Using r2SCANh in VASP, I look for the share of In replaced by Ga at which the band gap of AlIn3O6 (R3) equals 3.93 eV, within 0.08 eV. I took crystal structures that had already been relaxed with PBE. For this exercise, runs are possible at 0, 33.3, 66.7 and 100 % only.

At 0 %, the first result is 2.98 eV.
Too low on the first run, at a setting that cannot be pushed further: so the remaining candidates all lie on one side. The next run uses 66.7 % and gives 3.90 eV.
That is close enough to 3.93 eV, and the search ends.